Target band gap among crystals of space group P3m1 that contain arsenic

The task is to find, among 11 crystals of space group P3m1 that contain arsenic, a crystal with a band gap of 0.260 eV, within 0.050 eV. Candidates are calculated one at a time with LDA in CP2K 2026.2. For each candidate, the formation energy from previous calculations is given in the table below.

```
candidate     formation energy (eV/atom)
Ga2In4Sb3As3                       -0.13
Ga3AsP2                            -0.39
Al3As2P                            -0.54
Ga2InB3As6                          0.22
B3AsP2                             -0.31
AlBAs2                             -0.01
Al4SbAsN2                          -0.68
Ga6SbAs5                           -0.28
Al3AsP2                            -0.58
MgSnAs2                            -0.21
AlGa2As2P                          -0.42
```

As a guide, earlier data on crystals of space group P3m1 that contain arsenic show that the band gap is mostly smaller for those whose formation energy is higher. Candidate 1 is Ga2InB3As6, and the result is 0.000 eV. With the result too low, the search turns to a lower formation energy. AlBAs2, with -0.01 eV/atom, gives 0.253 eV. The search ends here, since this crystal meets the target within the tolerance.